### Identifying crystals of space group P4/mmm with a target density

The aim is to identify, from 13 crystals of space group P4/mmm, a crystal whose density equals 3.2 g/cm³ with a tolerance of 0.3 g/cm³. Candidates are calculated one after another with MACE-MPA-0 in MACE.

The candidates and their known values of the mean atomic mass are given in the following table.

| candidate | mean atomic mass (u) |
|---|---|
| SrCaMn2O6 | 33 |
| CaNb2PbO6 | 53 |
| NbCrSiC | 46 |
| Mg4PbAs2P2 | 57 |
| LaLu2YO6 | 67 |
| MnNi9Pt2 | 81 |
| ScCr2CuS4 | 43 |
| GaPb2SbO6 | 70 |
| Mg6Zn2BN | 30 |
| Li6BiSb | 47 |
| Fe6AuPt | 91 |
| Ba2LaVCu2O8 | 51 |
| ZrZn4As2N2 | 59 |

Earlier results for crystals of space group P4/mmm indicate that those with a higher mean atomic mass mostly also have a higher density, and this trend guides the choice of candidates.

The search starts with Mg4PbAs2P2, yielding 3.9 g/cm³. Since the result lies above the target, the next candidate should have a lower mean atomic mass. The choice is CaNb2PbO6 (53 u), giving 6.5 g/cm³. With CaNb2PbO6, the result diverges from the target despite the rule of thumb, suggesting that factors other than the mean atomic mass also play a role. The search goes on. Since the result lies above the target, the next candidate should have a lower mean atomic mass. The choice is Mg6Zn2BN (30 u), giving 3.0 g/cm³. The target is reproduced within the tolerance, and this crystal is accordingly selected.